We want to know at which strain along [11-20] under uniaxial stress the volume per atom of TaTe2 (R-3m) reaches 26.105 Å³, within 0.050 Å³. We answer this with PBE+D3(BJ) calculations in VASP. Runs are available at -3, -1.5, 0, +1.5 and +3 % and at no other settings.

At 0 %, the starting point, the calculation yields 25.859 Å³. The value obtained so far is too low. Since stretching a crystal usually gives it more volume, the next run uses +1.5 %, which gives 26.112 Å³. That is within the tolerance, and the search stops here, after two runs in total. Interpolation between the runs puts the setting for 26.105 Å³ itself at about +1.46 %.